The question here is which strain along [110] under uniaxial stress brings the uniaxial stress of ZnGa4CdO8 (F-43m) to -3.976 GPa, with a tolerance of 0.400 GPa. The runs were done with MACE-MPA-0+D3(BJ) in MACE. We can run the calculations at -2.4, -1.2, +1.2 and +2.4 %, and at no other settings.

The first run, at +1.2 %, gives 1.971 GPa. So far the result is too high, and more stretching needs more tensile stress. That points to -2.4 % as the next setting. It gives -4.163 GPa. This result is close enough to -3.976 GPa, so we stop here. Between the runs, exactly -3.976 GPa is reached at about -2.29 %, by interpolation.